**Matching a wanted effective hole mass within crystals that contain aluminium**

Among 10 crystals that contain aluminium, one with an effective hole mass of 0.157 mₑ, within 0.009 mₑ, is sought. Calculations use PBEsol+D3(BJ) in VASP, for one candidate at a time.

Earlier calculations give the minimum direct gap of each candidate. The table lists these values.

| candidate | structure | minimum direct gap (eV) |
|---|---|---|
| Al2In4As5P | P3m1 | 0.460 |
| AlGa2N3 | P6_3mc | 2.600 |
| Al2TeSe | R3m | 1.164 |
| GaAlSb2 | Pmn2_1 | 0.468 |
| Al4SbAs3 | P-43m | 0.607 |
| GaAlSb2 | P-4m2 | 0.612 |
| AlP | zinc blende | 3.351 |
| AlGa2As3 | P6_3mc | 0.882 |
| Al4As3P | Amm2 | 1.242 |
| AlGa2P3 | P6_3mc | 1.616 |

Earlier work on crystals that contain aluminium shows a trend. A larger minimum direct gap mostly comes with a larger effective hole mass. The next candidate is chosen with this in mind.

The first candidate is GaAlSb2 (P-4m2). Its effective hole mass comes out at 0.113 mₑ. Since the result is too low, AlGa2As3 comes next. Its minimum direct gap of 0.882 eV is larger. The calculation gives 0.158 mₑ. AlGa2As3 meets the target with 0.158 mₑ. This took two runs.